The question here is which thickness of a film with (001) faces gives NaClO4 (Cmcm) an electron affinity of 1.464 eV, within 0.010 eV. I calculated it with PW91 in SIESTA 5.4.2. Structure relaxation was done earlier with PBEsol, and I kept those structures here. Runs are possible at 3.6, 7.1, 10.7 and 14.2 Å and at no other settings.

Starting at 7.1 Å, I get 1.586 eV.

Too high so far. With only one point the direction is unclear, so the second run is at 14.2 Å, giving 1.699 eV.

Wrong direction. Next is 3.6 Å, on the other side, giving 1.464 eV.

That is close enough to 1.464 eV, so I ended the search here.